One by one, 9 arsenic-doped crystals can be calculated with PBE in VASP. The question is which of them has a change in volume per atom of 2.3 %, within 0.1 %. Earlier calculations supply one number per candidate, the distance to the site's neighbours:

```
candidate    crystal structure                      defect  mean distance to neighbours (Å)
NiMoSi            half-Heusler  As-doped, cell of 24 atoms                             2.46
Pb4SeS3                 I4/mmm  As-doped, cell of 32 atoms                             2.99
In2SbP                     R3m  As-doped, cell of 28 atoms                             2.73
Li3PO4                  Pmn2_1  As-doped, cell of 32 atoms                             1.72
CoIr2Si6                 P-3m1  As-doped, cell of 36 atoms                             2.75
Mo3Si                    Pm-3n  As-doped, cell of 32 atoms                             2.77
Mg2Cd4Se3S3              P-3m1  As-doped, cell of 36 atoms                             2.75
Sn2TeSe                   R-3m  As-doped, cell of 28 atoms                             2.94
BaAl2P2               P6_3/mmc  As-doped, cell of 30 atoms                             2.56
```

Among arsenic-doped crystals, a larger distance to the site's neighbours has mostly gone with a smaller change in volume per atom in earlier results, and the search uses this to pick candidates.

The first candidate is As-doped Mg2Cd4Se3S3, with a change in volume per atom of 1.0 %. The result lies below the target. We move to a crystal with a smaller distance to the site's neighbours, As-doped NiMoSi (2.46 Å), and get 0.8 %. With As-doped NiMoSi, the result drifts away from the target instead of toward it, so factors besides distance to the site's neighbours play a part. The search moves on. Since the result is too low, the search turns to As-doped Li3PO4, whose distance to the site's neighbours is smaller at 1.72 Å. Its result is 2.3 %. This is the crystal the search was looking for, found after three runs.